We calculate the surface energy of 8 films that contain tin one by one with PBE in VASP 6.6.1 until one reaches 0.286 J/m² within 0.050 J/m².

For each candidate, the mean nearest-neighbour distance is already known from earlier calculations:

| candidate | crystal structure | film | mean nearest-neighbour distance (Å) |
|---|---|---|---|
| TiCo2Sn(110) | Heusler | 4.3 Å | 2.3702 |
| SnSiO4(110) | I4_1/amd | 7.0 Å | 1.7423 |
| Sn4P3(10-11) | R-3m | 3.5 Å | 2.6754 |
| Zr2SiSnO8(100) | I-4m2 | 3.4 Å | 1.8538 |
| PdSn(010) | Pnma | 6.0 Å | 2.6776 |
| SiSnC2(110) | I-42d | 5.0 Å | 1.8570 |
| InAuSn(11-20) | P3m1 | 7.5 Å | 2.7843 |
| Sn3TeSe2(11-20) | P-3m1 | 4.4 Å | 2.8089 |

For films that contain tin, earlier results link a larger mean nearest-neighbour distance to a mostly lower surface energy, and the search relies on this link.

Our first calculation, for TiCo2Sn(110), gives a surface energy of 1.525 J/m².

To bring the result down, we take a crystal with a larger mean nearest-neighbour distance, namely Sn3TeSe2(11-20) at 2.8089 Å. Its result is 0.139 J/m².

A straight line through the last two results crosses the target at a mean nearest-neighbour distance near 2.7624 Å. We therefore calculate InAuSn(11-20), whose mean nearest-neighbour distance of 2.7843 Å is closest, and get 0.422 J/m².

None of the untried candidates has a mean nearest-neighbour distance between 2.7843 Å and 2.8089 Å, the range in which the results so far and the search rule place the wanted crystal. The search therefore ends after three runs without finding it. The closest value belongs to InAuSn(11-20), at 0.422 J/m².